This section searches 9 crystals of space group P3m1 for a maximum zone-centre phonon frequency without LO shift of 635.67 cm⁻¹ within 20.00 cm⁻¹, calculating one candidate after another with r2SCAN in the unnamed code.

The table lists the volume per atom of each candidate as obtained in earlier calculations.

| candidate | volume per atom (Å³) |
|---|---|
| AlNiCu | 12.02 |
| MgCd5S6 | 24.95 |
| TiTaSi | 16.64 |
| Sr4AlGa3Si4H4 | 18.83 |
| MgCd5Se6 | 28.44 |
| WMoC | 12.49 |
| TiTa3Al2C2 | 14.13 |
| MgCd5Te6 | 35.05 |
| MgHgTeSe | 30.99 |

Among crystals of space group P3m1, a larger volume per atom has in earlier results mostly gone with a lower maximum zone-centre phonon frequency without LO shift. The choice of candidates follows this rule.

MgHgTeSe is calculated first. Its maximum zone-centre phonon frequency without LO shift is 245.75 cm⁻¹. Too low. Next: Sr4AlGa3Si4H4, with a smaller volume per atom (18.83 Å³). Result: 1304.72 cm⁻¹. From a straight line through the two latest results, the volume per atom sought is about 26.51 Å³, so MgCd5S6, whose volume per atom of 24.95 Å³ is nearest among those remaining, is calculated next. It gives 369.48 cm⁻¹. For the target of 635.67 cm⁻¹, the results so far and the search rule place the volume per atom of the wanted crystal between 18.83 Å³ and 24.95 Å³. None of the untried candidates falls within these bounds. The nearest value found was 369.48 cm⁻¹, for MgCd5S6.